### Searching crystals that contain zinc for a target maximum zone-centre phonon frequency without LO shift

Which of these 9 crystals that contain zinc has a maximum zone-centre phonon frequency without LO shift of 341.68 cm⁻¹, give or take 20.00 cm⁻¹? We go through them one by one, computing the maximum zone-centre phonon frequency without LO shift with PBEsol in VASP 6.6.1.

We already know the mean atomic mass of all the candidates:

```
candidate     structure  mean atomic mass (u)
ZnNi3        Cu3Au type                  60.4
CaZn3S4            P3m1                  45.6
ZnPbS2           P6_3mc                  84.2
La2ZnO4          I4/mmm                  58.2
Mg2ZnCd2Te5         R3m                  97.7
Zn2Au            I4/mmm                 109.2
ZnMoO3              R-3                  41.9
KLiZnTe2          I-4m2                  73.3
LiZnAl             P4mm                  33.1
```

Earlier results for crystals that contain zinc show that a higher mean atomic mass mostly goes with a lower maximum zone-centre phonon frequency without LO shift, and we use that to pick the next candidate. We start with Zn2Au, and its maximum zone-centre phonon frequency without LO shift comes out as 177.24 cm⁻¹. Since that is too low, ZnPbS2, with a lower mean atomic mass of 84.2 u, is next. Result: 313.27 cm⁻¹. A straight line through the last two results puts the target at a mean atomic mass of about 79.0 u. Among the candidates left, KLiZnTe2 comes nearest with 73.3 u, and it gives 344.38 cm⁻¹. So this is the crystal we were looking for.